We want to find the share of Li replaced by Na at which LiC (Immm) attains a mean nearest-neighbour distance of 1.826 Å, to within 0.010 Å. This is done with a series of calculations using PBE in VASP 6.6.1. Runs can be made at 0, 25, 50, 75 and 100 %, but not at values in between or beyond these.

We begin at 25 %, where the calculation yields 1.783 Å. So far the value is below the target. To learn which way to go, we make a second run at 75 %, and it returns 1.885 Å. From the last two points, a straight line hits the target at about 46 %. Running at 50 %, as close as the settings allow, yields 1.822 Å. This lies within the tolerance of the target, so the search ends here.

The runs described above are gathered in the table that follows, arranged in the order in which they were performed.

| share replaced (%) | mean nearest-neighbour distance (Å) |
|---|---|
| 25 | 1.783 |
| 75 | 1.885 |
| 50 | 1.822 |